Which of 10 crystals that contain silicon reaches a Debye temperature of 217.72 K, within 20.00 K? To answer this, I computed the Debye temperature of one candidate at a time with PET-OMAD-S in UPET 0.3.1.

Table 1 lists the volume per atom of each candidate, taken from earlier calculations.

| candidate | volume per atom (Å³) |
|---|---|
| Si4GeSn (Imm2) | 22.5 |
| CaCu2Si2 (I4/mmm) | 15.7 |
| BaMg2Si2 (I4/mmm) | 23.2 |
| Si3Ge2SnC2 (Cmm2) | 16.3 |
| Zr2Ta2SiC3 (R3m) | 13.3 |
| LiInSi (half-Heusler) | 19.9 |
| ZrSiCN (P4/mmm) | 11.0 |
| TiNbSi2Ge2 (F222) | 14.9 |
| NaInSi (P4/nmm) | 24.4 |
| SiGe3O8 (Immm) | 9.0 |

I chose candidates using a trend seen in earlier results for crystals that contain silicon: those with a larger volume per atom mostly have a lower Debye temperature.

I began with CaCu2Si2 and found a Debye temperature of 472.17 K. That is too high. Moving to a larger volume per atom, I calculated BaMg2Si2, whose volume per atom is 23.2 Å³, and found 394.24 K. Since the result is above the target, the next candidate was NaInSi, with a larger volume per atom of 24.4 Å³. This gave 218.16 K. The crystal thus meets the criterion, and the search was complete after three runs.